The question is simple: for which share of Y replaced by Hf does the lattice parameter c of YB2 (P6/mmm) come to 3.839 Å, within a margin of 0.020 Å? Calculations with PET-OMAD-S in UPET 0.3.1 supply the answer. Only certain settings are open to the calculations here, namely 0, 33.3, 66.7 and 100 %.

We begin at 33.3 %, which yields 3.680 Å.

The value falls short of the target. With only one point, the direction is not yet clear, so we try 0 % next, which yields 3.826 Å.

The result is within the tolerance, so the search finishes after two runs.